The target is a density of 8.52 g/cm³ ± 0.02 g/cm³ for CoGe2 (Cmce). The pressure is varied, and each setting is evaluated with PET-OMAD-S in UPET. No settings other than 0, 2, 4 and 8 GPa are accessible in the calculations.

The search was started at 4 GPa, where a value of 8.32 g/cm³ was obtained. As the result is too low and pressure raises the density, the search was moved accordingly. With 8 GPa, 8.52 g/cm³ was obtained. This lies within the tolerance, and the search was completed.